**Tuning the density of states near the Fermi level of VNi2 (Immm) through the thickness of a film with (001) faces**

To find the thickness of a film with (001) faces at which VNi2 (Immm) attains a density of states near the Fermi level of 1.41 states/eV per atom, within 0.02 states/eV per atom, we performed a series of revPBE calculations with FLEUR. The crystal structures used in these calculations had been relaxed beforehand with PBEsol. Since runs are possible only at 7.5, 11.3, 15 and 18.8 Å, the answer is restricted to these values.

The search started from 15 Å, which gives a value of 1.10 states/eV per atom.

Being too low, this result called for a second run to establish the direction of change. At 18.8 Å, we obtain 1.05 states/eV per atom.

The previous step took the value further from the target, and the next calculation was therefore made at 7.5 Å, on the other side. It yields 1.42 states/eV per atom.

This is close enough to the target of 1.41 states/eV per atom to fall within the tolerance, which ended the search.